### Selecting from crystals that contain caesium by basal-plane thermal expansion coefficient at 300 K

Among 12 crystals that contain caesium, we look for one with a basal-plane thermal expansion coefficient at 300 K of 18.3 ×10⁻⁶/K within 0.9 ×10⁻⁶/K. PBEsol calculations in VASP handle one candidate after the other.

From earlier calculations, the shear modulus of every candidate is known:

```
candidate   structure  shear modulus (GPa)
CsLuS2           R-3m                 29.8
Cs2PtC2         P-3m1                 15.9
Cs2HgSnTe4      I-42m                  7.3
CsYS2            R-3m                 27.6
Cs2HgO2        I4/mmm                  9.7
CsLiSe         P4/nmm                 12.9
CsLaS2           R-3m                 22.0
CsInSe2        I4/mcm                 11.4
CsBiSe2          R-3m                 19.2
CsBiS2           R-3m                 22.8
Cs2PdC2         P-3m1                 13.1
CsYTe2           R-3m                 17.2
```

For crystals that contain caesium, earlier results link a higher shear modulus to a smaller basal-plane thermal expansion coefficient at 300 K in most cases, and the choice of the next candidate follows this trend.

We start with Cs2PdC2, whose basal-plane thermal expansion coefficient at 300 K comes out as 36.0 ×10⁻⁶/K. Too high, so we choose CsLaS2, whose shear modulus is higher at 22.0 GPa. Its result is 11.0 ×10⁻⁶/K. The last two results, joined by a straight line, point to a shear modulus of about 19.4 GPa. Of the candidates left, CsBiSe2 lies closest with 19.2 GPa. It gives 18.0 ×10⁻⁶/K. This is the crystal the search looks for, so the search stops.